### Search over biaxial strain in the (0001) plane for a target in-plane stress in AlF3 (R-3c)

This search aimed to find the biaxial strain in the (0001) plane that brings the in-plane stress of AlF3 (R-3c) to -1.719 GPa, within 0.200 GPa. All runs used PBEsol in VASP 6.6.1. Runs were only possible at -3, -1.5, +1.5 and +3 %.

Starting at -1.5 %, we obtained -0.878 GPa. Because more stretching needs more tensile stress and the last result was too high, the next setting followed directly: -3 %. Its run gave -1.788 GPa. This was within the tolerance, so the search ended after two runs. Interpolating between the runs put the exact value of -1.719 GPa at about -2.89 %.